# Target volume per atom: a search across crystals of space group P4_2/mnm

I looked for a crystal among 14 crystals of space group P4_2/mnm with a volume per atom of 19.791 Å³, within 0.500 Å³, calculating the volume per atom for one candidate at a time with PET-OMAD-S in UPET 0.3.1. The mean atomic mass of each candidate is already known and is listed in the following table.

| candidate | mean atomic mass (u) |
|---|---|
| MgO | 20 |
| WS2 | 83 |
| In3Ru | 111 |
| HgS | 116 |
| TiS2 | 37 |
| CaNb2O6 | 36 |
| ZnSb2O6 | 45 |
| AlAs | 51 |
| WSe2 | 114 |
| TiSe2 | 69 |
| V2MoS6 | 43 |
| TiO2 | 27 |
| NbO2 | 42 |
| CaC2 | 21 |

In earlier results for crystals of space group P4_2/mnm, the ones whose mean atomic mass is higher mostly have a volume per atom that is larger. This trend, which I apply only within crystals of space group P4_2/mnm, guided the choice. The volume per atom of ZnSb2O6, the first candidate, is 11.470 Å³. Because this is too low, I picked In3Ru next, with a higher mean atomic mass (111 u). The calculation yields 22.009 Å³. To bring the result down, I turned to WS2, which has a lower mean atomic mass of 83 u. Its result is 18.034 Å³. The closest value I obtained was 18.034 Å³, for WS2. Taken together with the rule used to guide the search, the results so far place the mean atomic mass of the wanted crystal between 83 u and 111 u. Because none of the remaining untried candidates lies in that window, the search ends here without a match.